We require the biaxial strain in the (001) plane that brings the volume per atom of LiInO2 (I4_1/amd) to 11.058 Å³ (tolerance 0.010 Å³). Runs were made with VASP at the PBEsol level. Runs are limited to 0, +1.2, +2.4 and +3.6 %, and no intermediate settings are available.

A first calculation at +3.6 % yields 11.173 Å³.

The result stands too high, and stretching a crystal usually gives it more volume. On that basis +2.4 % is chosen next and gives 11.065 Å³. The result is within tolerance of the target of 11.058 Å³, and the search closes here.